## Finding the strain along [100] under uniaxial stress that gives YScIn2N4 (Pmm2) the wanted minimum direct gap

We searched for the strain along [100] under uniaxial stress that brings the minimum direct gap of YScIn2N4 (Pmm2) to 2.33 eV within 0.01 eV, calculating each setting with HSE06 in VASP. The crystal structures had been relaxed beforehand with PBE. Calculations are available only at -0.8, 0, +0.8 and +1.6 %, so the answer is limited to these settings.

The first run, at 0 %, gives 2.46 eV. Since the value is too high and one run cannot tell which way to go, we checked +0.8 % as well and found 2.40 eV.

A linear estimate from the last two runs points to about +1.73 %. We used +1.6 %, as near to this as possible, and found 2.33 eV. This is within the tolerance, which ends the search after three runs.